## Required pressure for a given mean nearest-neighbour distance of B13N2 (R-3m)

This memo records a search for the pressure at which B13N2 (R-3m) reaches a mean nearest-neighbour distance of 1.5645 Å, give or take 0.0020 Å. All runs use r2SCAN in VASP. Runs are available only at 0, 4, 8 and 16 GPa.

The first run, at 4 GPa, gives 1.5890 Å.

The value so far is too high. Since pressure usually brings the atoms closer together, I moved to 16 GPa, which gave 1.5650 Å.

That meets the target within tolerance. I ended the search after two runs.